Finding the biaxial strain in the (11-20) plane that gives Ti2CrCN2 (P-3m1) the mean nearest-neighbour distance I want

To find the biaxial strain in the (11-20) plane at which Ti2CrCN2 (P-3m1) has a mean nearest-neighbour distance of 2.0537 Å (within 0.0020 Å), I ran a series of PBEsol calculations with VASP. Keep in mind that the available settings are limited to -2.25, -1.5, -0.75 and 0 %.

Starting at -0.75 %, the calculation yields 2.0688 Å. Because stretching a crystal usually moves its atoms apart, a result that is too high points toward -2.25 %. Running that setting gives 2.0368 Å. From a straight line through the last two runs, the target should be met at around -1.46 %. The closest setting is -1.5 %, and it gives 2.0528 Å. That falls within the tolerance, so no further runs are needed.

For reference, here are all the runs described above, in the order I made them:

| strain (%) | mean nearest-neighbour distance (Å) |
|---|---|
| -0.75 | 2.0688 |
| -2.25 | 2.0368 |
| -1.5 | 2.0528 |